This entry records a search for the biaxial strain in the (100) plane at which Mg4Te3Se (P-4m2) attains a volume per atom of 32.9 Å³ to within 0.1 Å³, using MACE-MPA-0 in MACE 0.3.16. Calculations for this entry are available only at -0.75, 0, +0.75 and +1.5 %.

Starting at 0 %, the calculation gives 32.3 Å³.

The value so far is too low, and since stretching a crystal usually gives it more volume, the next setting to try is +1.5 %, which gives 32.9 Å³. The result lies within the allowed deviation from the target, so the search ends after two runs.